### Selecting crystals that contain lead by their formation energy: a worked example

Goal: among 10 crystals that contain lead, find one whose formation energy is -2.952 eV/atom within 0.100 eV/atom. Method: revTPSS calculations in VASP, one candidate after another. We already know the mean atomic mass of each candidate. These values are listed here.

| candidate | structure | mean atomic mass (u) |
|---|---|---|
| PbZrO3 | P4mm | 69.3 |
| CdPb | WC type | 159.8 |
| BaZr2PbO6 | I4mm | 62.3 |
| CdPb4Te4Se | R3m | 153.1 |
| SnPb4Te4Se | R3m | 153.7 |
| SnPb4S5 | I4/mmm | 110.8 |
| Sr2PbO4 | I4/mmm | 63.8 |
| PtPb4 | Ccce | 204.8 |
| PbS | rock salt | 119.6 |
| GeSn2Pb4C | P-4m2 | 143.9 |

For crystals that contain lead, earlier results give a useful rule: when the mean atomic mass is higher, the formation energy is mostly higher too. The choice below follows this rule. Candidate 1 is CdPb, with a calculated formation energy of 0.085 eV/atom. The result is above the target. The next choice is a crystal with a lower mean atomic mass: BaZr2PbO6, at 62.3 u. It gives -2.939 eV/atom. This result is within the tolerance, so this is the crystal being sought.